## Finding the biaxial strain in the (100) plane that gives HfIrRu2O8 (Pmmm) a chosen density

Our task is to find the biaxial strain in the (100) plane for which the density of HfIrRu2O8 (Pmmm) comes to 8.14 g/cm³, allowing a deviation of 0.02 g/cm³. The calculations are done with MACE-MPA-0 in MACE 0.3.16. Runs were not possible at arbitrary settings. We could use 0, +1.5, +3 and +4.5 % and no others.

At 0 %, the starting point, the calculation yields 8.41 g/cm³.

The result so far is too high. Since stretching a crystal usually lowers its density, the next setting should lie on the side that corrects this, so we ran +3 %, which gave 8.13 g/cm³. This meets the target within the tolerance, and the search stops here. All together, two runs were made.